## Search for a target volume per atom among crystals of space group C222

Which of 9 crystals of space group C222 has a volume per atom of 26.120 Å³, within 0.500 Å³? To answer this, the volume per atom is computed for each candidate in turn, with r2SCAN in VASP.

The following table gives the known mean atomic mass of every candidate.

| candidate | mean atomic mass (u) |
|---|---|
| In6AsP5 | 76.56 |
| ZrHfSi2Se8 | 79.80 |
| In6SbAsP4 | 84.12 |
| Zr3HfS8 | 59.05 |
| Zr2HfSiO8 | 43.08 |
| Zr3MoO8 | 41.47 |
| ZrTi2TaSi8 | 49.38 |
| Al5InAs6 | 58.27 |
| TiSi2O6 | 22.23 |

For crystals of space group C222, a higher mean atomic mass has in earlier results usually been accompanied by a larger volume per atom. The next candidate was selected accordingly.

Starting with Zr3MoO8, the calculated value is 13.985 Å³. The result lies below the target, so ZrHfSi2Se8, whose mean atomic mass is higher at 79.80 u, is calculated next. It yields 26.433 Å³. As the result lies within the tolerance, the search ended with this crystal.